At which biaxial strain in the (001) plane does the density of BaMnSb2 (I4/mmm) reach 5.900 g/cm³, within 0.007 g/cm³? Calculations with PBE in the unnamed plane-wave code answer this. The possible settings are -1, -0.5, 0, +0.5 and +1 %, and no others.

The run at 0 % comes first and gives 5.931 g/cm³. With the value too high and given that stretching a crystal usually lowers its density, the search continues at +1 %: 5.864 g/cm³. A straight line through the last two runs reaches the target near +0.46 %. The nearest available setting, +0.5 %, gives 5.897 g/cm³. The target, 5.900 g/cm³, is met within tolerance, and the search ends.